Let us find the pressure at which HfSn3O8 (Cmmm) reaches a lattice parameter a of 7.236 Å, to within 0.002 Å. We try settings one at a time, calculating each with the chgnet package at the CHGNet 0.3.0 level. For this exercise, a calculation can be done at 0, 1.5, 3 and 4.5 GPa, but not in between or beyond these values.

At 1.5 GPa, the first calculation gives 7.263 Å.

The value so far is too high. Since pressure usually shortens the lattice parameters, the next setting should be 4.5 GPa. It gives 7.235 Å.

This meets the target of 7.236 Å within the tolerance, which took two runs in all.